Using PBE in CP2K, we calculate the band gap of 11 crystals that contain magnesium one by one until one reaches 1.97 eV within 0.10 eV. Before these calculations, we relax the crystal structures with LDA. For every candidate, we know the mean atomic mass in advance, as the table shows.

```json
[
  {"candidate": "MgZn4S5", "structure": "R3m", "mean atomic mass (u)": 45},
  {"candidate": "Mg3Sc3Tl2", "structure": "Amm2", "mean atomic mass (u)": 77},
  {"candidate": "Mg2Ti3SnO10", "structure": "Cm", "mean atomic mass (u)": 29},
  {"candidate": "MgSiO3", "structure": "Pbcn", "mean atomic mass (u)": 20},
  {"candidate": "SrMg2", "structure": "P6_3/mmc", "mean atomic mass (u)": 45},
  {"candidate": "MgZn2S3", "structure": "Cc", "mean atomic mass (u)": 42},
  {"candidate": "Sr2MgWO6", "structure": "I4/m", "mean atomic mass (u)": 48},
  {"candidate": "MgZnO2", "structure": "Cm", "mean atomic mass (u)": 30},
  {"candidate": "Mg3ZnCd4S8", "structure": "Pm", "mean atomic mass (u)": 53},
  {"candidate": "MgCdSn2O4", "structure": "P4mm", "mean atomic mass (u)": 55},
  {"candidate": "MgAg4Pt4Pb3", "structure": "Pmm2", "mean atomic mass (u)": 155}
]
```

Earlier work on crystals that contain magnesium shows the band gap mostly falling as the mean atomic mass rises, so candidates with a higher mean atomic mass are expected to have a smaller band gap.

The search starts with Sr2MgWO6 and yields 3.18 eV. The result exceeds the target. We therefore pick Mg3Sc3Tl2, whose mean atomic mass is higher at 77 u, and obtain 0.00 eV. A linear estimate from the last two results suggests a mean atomic mass of about 59 u. Among those left, MgCdSn2O4 is nearest, at 55 u. Its result is 0.57 eV. Since the value lies below the target, we choose a lower mean atomic mass and calculate Mg3ZnCd4S8 (53 u), which gives 1.91 eV. That matches the target of 1.97 eV, and the search stops after four runs.